This search covers 12 indium-doped crystals that contain arsenic. The target is a maximum gap near the Fermi level of 0.38 eV, with a tolerance of 0.03 eV, and I calculate the candidates singly with PBEsol in the unnamed code. The table below gives the change in volume per atom of each candidate, as known from earlier calculations.

```
candidate   crystal structure                      defect  change in volume (%)
Ga7As3P4                   R3  In-doped, cell of 28 atoms                  1.66
Al5GaAs2P4               P3m1  In-doped, cell of 48 atoms                  0.94
MgSnAsP            I2_12_12_1  In-doped, cell of 40 atoms                  1.01
Ba2ZnAsN               P2_1/m  In-doped, cell of 40 atoms                  1.08
Zn2Ge2As3P                 C2  In-doped, cell of 32 atoms                  1.25
Zn2Si2As3P                 C2  In-doped, cell of 48 atoms                  1.30
ZnGa2SiAs4              I-42m  In-doped, cell of 40 atoms                  1.13
BaNi2As2O8                R-3  In-doped, cell of 52 atoms                  1.74
Cd2AsP3                    C2  In-doped, cell of 24 atoms                  1.18
Ga5As4P                    Cm  In-doped, cell of 30 atoms                  1.51
GaAs              zinc blende  In-doped, cell of 54 atoms                  0.86
BeCdGe2As4                I-4  In-doped, cell of 40 atoms                  0.94
```

Among indium-doped crystals that contain arsenic, earlier results show that a larger change in volume per atom mostly goes with a larger maximum gap near the Fermi level. I let this guide which candidate to try.

The first candidate is In-doped Zn2Si2As3P, with a maximum gap near the Fermi level of 1.04 eV. Since the result is too high, I moved to In-doped GaAs, whose change in volume per atom is smaller at 0.86 %. The result is 0.36 eV. This crystal is the one that matches the target of 0.38 eV, so the search is complete.